Which of 9 crystals that contain lutetium reaches a minimum direct gap of 3.076 eV, within 0.100 eV? Each candidate is calculated in turn with rSCAN in GPAW. Earlier calculations give the volume per atom of each candidate, as listed in the table below.

| candidate | structure | volume per atom (Å³) |
|---|---|---|
| Lu2SeO2 | P-3m1 | 16.20 |
| LuYN2 | P-3m1 | 13.91 |
| LuYSi2O7 | C2 | 12.79 |
| LuTaO4 | P-4m2 | 11.12 |
| LuGaO3 | P6_3/mmc | 12.04 |
| KLuS2 | R-3m | 24.55 |
| LuNiBi | half-Heusler | 21.34 |
| LuGaO3 | cubic perovskite | 11.00 |
| LuAl2GaO6 | Cm | 11.19 |

In crystals that contain lutetium, as earlier results show, the minimum direct gap mostly falls as the volume per atom rises, being smaller where the volume per atom is larger, and the choice follows this.

First, LuGaO3 (cubic perovskite) is calculated, giving 4.331 eV.

Since the result lies above the target, the next candidate should have a larger volume per atom. The choice is LuYN2 (13.91 Å³), giving 0.953 eV.

Drawn through the last two results, a straight line meets the target at a volume per atom of about 12.08 Å³. Nearest among those left is LuGaO3 (P6_3/mmc), at 12.04 Å³. It yields 3.135 eV.

The result meets the target of 3.076 eV within the tolerance, so this is the crystal sought.